**Selecting from crystals of space group R-3m by bulk modulus**

We searched 8 crystals of space group R-3m for one with a bulk modulus of 30 GPa, within 1 GPa. Each candidate was calculated in turn with vdW-DF-C09 in SIESTA 5.4.2. For each candidate, the mean nearest-neighbour distance is known from earlier calculations, as shown in the following table.

```
candidate,mean nearest-neighbour distance (Å)
MgGeN2,2.103
ZnCl2,2.463
MoS2,2.425
MnCl2,2.520
CdCl2,2.642
InSb,3.043
HgCl2,2.686
CaCl2,2.736
```

The choice of candidates followed a trend from earlier results for crystals of space group R-3m. In these, the bulk modulus mostly falls as the mean nearest-neighbour distance rises.

MoS2 was calculated first. It gives 62 GPa. The value is too high. The next candidate, CdCl2, has a larger mean nearest-neighbour distance of 2.642 Å and gives 26 GPa. The result falls short of the target. MnCl2, with its smaller mean nearest-neighbour distance of 2.520 Å, gives 30 GPa. This is the crystal that was sought.